I have 10 crystals that contain lead to choose from and want one with a band gap of 2.498 eV, within 0.100 eV. The band gap is calculated with r2SCAN in GPAW 26.7.0, candidate by candidate.

Earlier calculations give the formation energy of each candidate, listed in the table below.

```json
[
  {"candidate": "Sn2Pb3O7 (Cmcm)", "formation energy (eV/atom)": -1.48},
  {"candidate": "Ge2SnPb (Cm)", "formation energy (eV/atom)": 0.14},
  {"candidate": "SiSn3Pb2 (Cm)", "formation energy (eV/atom)": 0.15},
  {"candidate": "ZrTiPb2O6 (Pmm2)", "formation energy (eV/atom)": -2.62},
  {"candidate": "YTaPb2O6 (Pmm2)", "formation energy (eV/atom)": -2.52},
  {"candidate": "Ba2GePbO6 (P4/mmm)", "formation energy (eV/atom)": -2.09},
  {"candidate": "Ba3Ge2Pb7 (C2/m)", "formation energy (eV/atom)": -0.43},
  {"candidate": "Pb3TeSe2 (P-3m1)", "formation energy (eV/atom)": -0.61},
  {"candidate": "SnPbTeS (Pmm2)", "formation energy (eV/atom)": -0.40},
  {"candidate": "CaSn2PbO6 (Fm-3m)", "formation energy (eV/atom)": -1.94}
]
```

Within crystals that contain lead, the earlier data show that a higher formation energy usually means a smaller band gap. This guides which crystal I look at next. The first candidate is Ba3Ge2Pb7. Its band gap comes out as 0.000 eV. That is too low, so I turn to a crystal with a lower formation energy: YTaPb2O6, whose formation energy is -2.52 eV/atom. It gives 2.451 eV. This crystal meets the requirement, so no further candidates need to be checked.